## Finding a crystal with a given c-axis product of resistivity and mean free path among crystals that contain indium

A crystal with a c-axis product of resistivity and mean free path of 58.752 ×10⁻¹⁶ Ω m², within 0.800 ×10⁻¹⁶ Ω m², was sought among 10 crystals that contain indium. The c-axis product of resistivity and mean free path was calculated for one candidate after another with PBEsol in Quantum ESPRESSO. For each candidate the volume per atom was known beforehand from earlier calculations, as shown in the following table.

```
candidate         volume per atom (Å³)
AlInSbN (R3m)                    21.24
AlInP2 (R-3m)                    18.10
InCu (P4/nmm)                    17.40
InPd (WC type)                   17.80
Zr2TiIn (P4/mmm)                 20.62
TiIn2 (I4/mmm)                   20.56
GaInP2 (R-3m)                    18.30
InCuPd2 (P3m1)                   15.46
Ti2InN (R3m)                     14.01
Li3In2 (R-3m)                    18.46
```

Earlier results for crystals that contain indium show that those with a larger volume per atom mostly have a larger c-axis product of resistivity and mean free path, and this was used to guide the choice of candidates. The first candidate taken was InPd, and its c-axis product of resistivity and mean free path came out as 8.568 ×10⁻¹⁶ Ω m². To bring the result up, AlInSbN was taken next, as its volume per atom of 21.24 Å³ is larger. It gave 58.793 ×10⁻¹⁶ Ω m². With this value the target of 58.752 ×10⁻¹⁶ Ω m² is reached within the tolerance, and this crystal was taken as the answer after two runs.